We want the band gap of Pb2O3 (Cmcm) to come to 1.19 eV, give or take 0.03 eV, by changing the thickness of a film with (010) faces. Each run is a calculation with PBEsol in GPAW. Only the following settings are available for runs: 5.5, 11.1, 16.6 and 22.2 Å.

A first calculation at 22.2 Å yields 1.07 eV.

An initial calculation at the limit of the range gave a value below the target. Only settings in one direction are therefore left, and 11.1 Å follows with 1.20 eV. This result is close enough to the target of 1.19 eV, and we stop here after two runs.